This search looks for the biaxial strain in the (001) plane that brings the in-plane stress of MgZn4O5 (I-4) to −0.9 GPa, with a tolerance of 0.2 GPa, using rigid-ion Morse calculations run in LAMMPS 22 Jul 2025. We were able to run the calculations at -2, -1, +1 and +2 %, and at no other settings.

The first run, at −2 %, gives −1.8 GPa. With the value too low, the choice of the next setting follows from the fact that more stretching needs more tensile stress. Accordingly, −1 % is tried next, and it yields −0.8 GPa. This lies within the tolerance, which completes the search.